## Search over number of layers for a target minimum direct gap in CuI (P4/nmm)

This record follows a search for the number of layers that brings the minimum direct gap of CuI (P4/nmm) to 2.069 eV, within 0.020 eV. All runs used PBE+D3(BJ) in GPAW. Calculations are available only at the following settings: 1, 2, 3 and 5 layers.

We start at 2 layers, which gives 1.800 eV. This value is too low. With only one run we cannot tell in which direction to move, so we try 5 layers next and get 1.593 eV. The value moved in the wrong direction. A run on the other side, at 1 layer, gives 2.078 eV. Since this is within the tolerance, the search is complete.

All runs mentioned above appear in the table below, listed in the order in which they were made.

| layers | minimum direct gap (eV) |
|---|---|
| 2 | 1.800 |
| 5 | 1.593 |
| 1 | 2.078 |